# Tuning the uniaxial stress of NbW3SeS7 (Pm) by strain along [100] under uniaxial stress

To find the strain along [100] under uniaxial stress at which the uniaxial stress of NbW3SeS7 (Pm) comes to 4.09 GPa within 0.40 GPa, we ran PBE+D3(BJ) calculations in VASP. Runs were only possible at -2, -1, +1 and +2 %.

Starting at −1 %, we obtained −2.18 GPa. Because more stretching needs more tensile stress and the last result was too low, the next setting followed directly: +2 %. Its run gave 4.05 GPa. This was close enough to 4.09 GPa, which ended the search after two runs.